We seek the biaxial strain in the (0001) plane at which GaAs (wurtzite) has a volume per atom of 24.05 Å³, to within 0.06 Å³, and we use GFN1-xTB in tblite 0.8.0 to find it. The calculations cover only the settings -1.5, -0.75, 0, +0.75 and +1.5 %.

The search opens with a run at +1.5 %. It yields 24.62 Å³. So far the value is too high. Given that stretching a crystal usually gives it more volume, the search turns to +0.75 %, where the calculation yields 24.34 Å³. The last two runs, joined by a straight line, point to roughly −0.03 %. We choose 0 %, the nearest available setting, and find 24.06 Å³. The value falls within the tolerance, which concludes the search.